The goal is a volume per atom of 12.417 Å³ for Hf2SiSnO8 (I-4m2), within 0.030 Å³. The setting varied is the biaxial strain in the (001) plane. Calculations use PBE in CP2K 2026.2. The available settings are limited to 0, +1, +2 and +3 %.

The search starts at 0 %. The result is 12.053 Å³.

The current value is too low. It is known that stretching a crystal usually gives it more volume. The search therefore moves to +2 %, which gives 12.396 Å³.

The result is close enough to the target. The search finishes after two runs.